At which thickness of a hydrogen-capped film with (11-20) faces does the ionisation energy of SiGe (P-3m1) reach 5.067 eV, within 0.050 eV? Calculations with PBE in GPAW 26.7.0 answer this. Calculations are available only at the following settings: 4, 5.9, 7.9 and 9.9 Å.

The search begins at 9.9 Å, with a result of 4.591 eV. Starting at an extreme setting gave a value below the target. The remaining candidates therefore all lie on one side, and 7.9 Å is tried next. The result is 4.768 eV. Moving further in the same direction, to 5.9 Å, gives 5.082 eV. After three runs, the setting 5.9 Å gives 5.082 eV and meets the target of 5.067 eV.